Target: a bulk modulus of 159.6 GPa, within 3.0 GPa. Candidates: 11 crystals that contain aluminium. I calculate them one by one with EAM, in LAMMPS. Each candidate's volume per atom, taken from earlier calculations, is shown below.

| candidate | volume per atom (Å³) |
|---|---|
| TiAlAg6 (Pmm2) | 17.21 |
| AlCuAg4 (Pm) | 16.20 |
| AlNi6Pt (P4/mmm) | 11.73 |
| Al5Cu (Pmmm) | 15.90 |
| AlCo2Ag (P-6m2) | 14.04 |
| AlWMo2 (Imm2) | 16.21 |
| Al5Cu (Pmmn) | 14.75 |
| Al2CoNi (I4/mmm) | 11.52 |
| Al7Pt (Fm-3m) | 15.71 |
| Al3Cu (Cu3Au type) | 15.56 |
| Al5Ag2 (R-3m) | 16.68 |

Among crystals that contain aluminium, a larger volume per atom has mostly gone with a lower bulk modulus in earlier results. This guides my choice.

Al3Cu comes first. It gives 103.8 GPa. Too low a result was obtained, and the next candidate, AlNi6Pt, was picked for its smaller volume per atom of 11.73 Å³. Its result is 160.4 GPa. So this is the one, and I stop here.